At what share of O replaced by S does the mean nearest-neighbour distance of SrO (rock salt) come to 2.9151 Å, within 0.0200 Å? Calculations with PBEsol in Quantum ESPRESSO answer this. Results are available solely for 0, 25, 50, 75 and 100 %.

Run one, at 25 %, gives 2.7016 Å. As the value is too low and the trend unknown, a second run at 50 % yields 2.8132 Å.

A straight line through the last two runs reaches the target at about 73 %, and the nearest available setting, 75 %, gives 2.9070 Å. The target of 2.9151 Å is thus met within the tolerance.